### Tuning the band gap of SnS (Cmcm) through the strain along [001] under uniaxial stress

This study searches for the strain along [001] under uniaxial stress that brings the band gap of SnS (Cmcm) to 0.334 eV, to within 0.010 eV, using rev-vdW-DF2 calculations in VASP 6.6.1. Only the settings -1.2, 0, +1.2 and +2.4 % were available for the runs.

The search begins at −1.2 %, with a result of 0.192 eV. The opening run sat at one end of the available settings, and the value it produced was too low. The remaining candidates all lie on one side, so +1.2 % comes next. Its result is 0.375 eV. With the target enclosed by the runs at −1.2 % and +1.2 %, the next calculation is placed at 0 %, where the result is 0.335 eV. This meets the target of 0.334 eV within the tolerance, so the search stops after three runs.